# ZrSi2GeSn2N8 (Pm): strain along [001] under uniaxial stress for a specified volume per atom

At which strain along [001] under uniaxial stress does ZrSi2GeSn2N8 (Pm) have a volume per atom of 13.399 Å³, within 0.010 Å³? This is determined with LDA calculations in SIESTA. The available settings are limited to -4.5, -3, -1.5 and 0 %. No other values can be run.

The search begins at 0 %, with a result of 13.564 Å³. The current value is too high, and stretching a crystal usually gives it more volume. The search therefore moves to -3 %. The result there is 13.395 Å³. The result lies within the tolerance, and no further runs are needed. The interpolated setting for exactly 13.399 Å³ is about -2.93 %.